### Screening crystals that contain gold by their density

Our task is to find a crystal. It should have a density of 8.64 g/cm³, within 0.20 g/cm³. The candidates are 12 crystals that contain gold, and we calculate them one by one with MACE-MPA-0 in MACE 0.3.16. The table below lists the mean atomic mass of every candidate. These values are already known.

| candidate | structure | mean atomic mass (u) |
|---|---|---|
| YAuTeO | P3m1 | 107 |
| AuRhBi4 | I422 | 189 |
| In3AuSn | Cm | 132 |
| In2Au6PdBi | P3m1 | 173 |
| InAu2Sn | F-43m | 157 |
| Na3Au3Sb2 | R-3m | 113 |
| CsZrAuN2 | P-4m2 | 90 |
| AuS | rock salt | 115 |
| Ga4In2Au3 | P-3m1 | 122 |
| NiCu3Au2Sn2 | Pm | 110 |
| CoAuSn | I4/mmm | 125 |
| CoAuSn2 | P-3m1 | 123 |

The mean atomic mass is a good guide here. For crystals that contain gold, earlier results show that a higher mean atomic mass mostly means a higher density. We choose candidates with this in mind. The search starts at AuRhBi4. There the density is 12.35 g/cm³. The result is above what we want. We turn to In3AuSn, which has a lower mean atomic mass of 132 u. Its calculation gives 8.60 g/cm³. The target is reached with In3AuSn. Its calculated value is 8.60 g/cm³. We used two runs in total.